Electron affinity among films with (010) faces

This entry seeks, among 12 films with (010) faces, one with an electron affinity of 3.955 eV, within 0.100 eV. The electron affinity is calculated for one candidate at a time with PBE in GPAW.

Earlier calculations give the mean nearest-neighbour distance of each candidate, as listed below.

```json
[
  {"candidate": "Al4As3F3(010)", "crystal structure": "Cm", "film": "5.9 Å", "mean nearest-neighbour distance (Å)": 2.074},
  {"candidate": "AlInCu2O4(010)", "crystal structure": "C2/m", "film": "7.7 Å", "mean nearest-neighbour distance (Å)": 1.893},
  {"candidate": "Al2In2BP5(010)", "crystal structure": "Cm", "film": "7.7 Å", "mean nearest-neighbour distance (Å)": 2.235},
  {"candidate": "Na2LaLuS4(010)", "crystal structure": "C2/m", "film": "10.1 Å", "mean nearest-neighbour distance (Å)": 2.716},
  {"candidate": "Si2GeC(010)", "crystal structure": "Cm", "film": "8.6 Å", "mean nearest-neighbour distance (Å)": 2.005},
  {"candidate": "Na2Bi2TeS3(010)", "crystal structure": "Cm", "film": "10.4 Å", "mean nearest-neighbour distance (Å)": 2.712},
  {"candidate": "Ga2In3As5(010)", "crystal structure": "Cm", "film": "8.5 Å", "mean nearest-neighbour distance (Å)": 2.554},
  {"candidate": "CsRbLu2Se4(010)", "crystal structure": "C2/m", "film": "10.4 Å", "mean nearest-neighbour distance (Å)": 2.941},
  {"candidate": "GaCuAsCl(010)", "crystal structure": "Cc", "film": "7.9 Å", "mean nearest-neighbour distance (Å)": 2.311},
  {"candidate": "AlAgTeSe(010)", "crystal structure": "Cc", "film": "13.2 Å", "mean nearest-neighbour distance (Å)": 2.540},
  {"candidate": "TaTlS3(010)", "crystal structure": "Pnma", "film": "3.5 Å", "mean nearest-neighbour distance (Å)": 2.408},
  {"candidate": "TiSiO4(010)", "crystal structure": "Cmmm", "film": "12.7 Å", "mean nearest-neighbour distance (Å)": 1.825}
]
```

Earlier results for films with (010) faces show that those with a larger mean nearest-neighbour distance mostly have a smaller electron affinity. This guides the choice among the candidates. A first calculation, for TaTlS3(010), yields 5.122 eV. With the result too high, Na2Bi2TeS3(010) is chosen for its larger mean nearest-neighbour distance of 2.712 Å. It returns 3.782 eV. With the result too low, Ga2In3As5(010) is chosen for its smaller mean nearest-neighbour distance of 2.554 Å. It returns 4.028 eV. With this result, the crystal sought has been found, and the search stops after three runs.